I searched 12 crystals of space group R-3m for a Debye temperature of 204 K, with a tolerance of 10 K, calculating one candidate at a time with PET-OMat-S in UPET 0.3.1. The table below gives the known mean atomic mass of each candidate.

| candidate | mean atomic mass (u) |
|---|---|
| ZrHf | 134.86 |
| Hf3Nb2N5 | 79.13 |
| CdPbSe2 | 119.39 |
| K2Pb3Bi | 151.46 |
| SrHfSb2 | 127.41 |
| Cs2ZrZn3F12 | 43.40 |
| AuIrS2 | 113.33 |
| Ru3Sn2 | 108.13 |
| Mn5Si2 | 47.27 |
| Sc4Te3 | 80.37 |
| Zr2Hf2VN5 | 66.04 |
| MgAl3Si8 | 27.49 |

I chose the next candidate using a trend from earlier results: for crystals of space group R-3m, a higher mean atomic mass mostly means a lower Debye temperature. The first candidate is MgAl3Si8, and its Debye temperature comes out as 431 K. With the value too high, the next candidate is Sc4Te3, with a higher mean atomic mass (80.37 u). It yields 255 K. Linearly, the last two results point to a mean atomic mass of about 95.69 u. The nearest remaining crystal is Ru3Sn2 with 108.13 u. It comes out at 204 K. So this is the crystal I was looking for.